Screening crystals that contain zirconium for a target elastic constant C44

We search 11 crystals that contain zirconium for an elastic constant C44 of 128 GPa. The tolerance is 6 GPa. Candidates are calculated one after the other with PET-OMat-S in UPET. Earlier calculations provide the following values of formation energy.

\begin{tabular}{lr}
\hline
candidate & formation energy (eV/atom) \\
\hline
ZrTa6C7 (R-3m) & -0.695 \\
ZrHfVN3 (P3m1) & -1.524 \\
Zr2W3N5 (R-3m) & -0.636 \\
ScZrIr4 (F-43m) & -0.730 \\
Zr3Hf2Al (R32) & -0.117 \\
Zr6ZnNi (Pm-3) & -0.090 \\
ZrNi (CsCl type) & -0.361 \\
Zr2Ti5C3N4 (R3m) & -1.371 \\
Zr3Hf2NbN6 (P3m1) & -1.645 \\
Zr2AlN (P6\_3/mmc) & -1.129 \\
Zr2WN3 (P-3m1) & -1.178 \\
\hline
\end{tabular}

Earlier results for crystals that contain zirconium show that a higher formation energy mostly goes with a lower elastic constant C44. This guides the choice.

The search begins with ZrNi, which gives 33 GPa. Since the value is too low, we try Zr2WN3. Its formation energy of -1.178 eV/atom is lower. The result is 180 GPa. A straight line through the last two results puts the target at a formation energy of about -0.889 eV/atom. Of the remaining candidates, ScZrIr4 comes nearest, at -0.730 eV/atom. It gives 127 GPa. This crystal is the one sought, and the search stops.